This section shows how the share of F replaced by Cl needed for a mean nearest-neighbour distance of 2.4312 Å in LuYF6 (Fm-3m) can be found by calculation. We accept a deviation of 0.0200 Å and use r2SCAN in VASP. The calculations can be carried out only at the following settings: 0, 33.3, 50, 83.3 and 100 %.

At 0 %, the calculated value is 2.1439 Å.

With the first run at an end of the range and its result too low, the remaining candidates lie on one side. 33.3 % is run next and gives 2.2512 Å.

A straight line through the last two results reaches the target at about 89 %. The nearest available setting is 83.3 %, which gives 2.4223 Å.

The result meets the target of 2.4312 Å within the tolerance, and no further runs are needed.